# Crystals that contain titanium: selecting by density

Question: which of 13 crystals that contain titanium has a density of 9.347 g/cm³, within 0.200 g/cm³? The density is calculated with MACE-MPA-0 in MACE, one candidate at a time.

The mean atomic mass of each candidate is already known:

```
candidate    structure  mean atomic mass (u)
TiTa2Si4Ge2         C2                    74
HfTiMoC         P6_3mc                    84
LaTi2BiO6          R32                    54
Ti3TlC           Pm-3m                    72
Sr2HfTiO6         Amm2                    50
HfTiGe2O6         Amm2                    47
TiAlCN             R3m                    25
Ti2CoWSi4           Pm                    56
TiTaN2            Pmm2                    64
Ti2TaAl3          Pmmm                    60
TiIrO3             R3c                    58
BaSrHfTiO6    P4_2/mmc                    55
TiCr3Al2C2        P3m1                    35
```

Earlier results for crystals that contain titanium show a trend. Those with a higher mean atomic mass mostly have a higher density. This guides the choice.

1. Start with LaTi2BiO6. Result: 7.113 g/cm³.
2. The value falls short. The choice moves to a higher mean atomic mass: TiTa2Si4Ge2, at 74 u. It gives 8.293 g/cm³.
3. The result is below the target. So the next pick is HfTiMoC, with a higher mean atomic mass of 84 u. It gives 9.342 g/cm³.

That is close enough to 9.347 g/cm³. This crystal is the answer.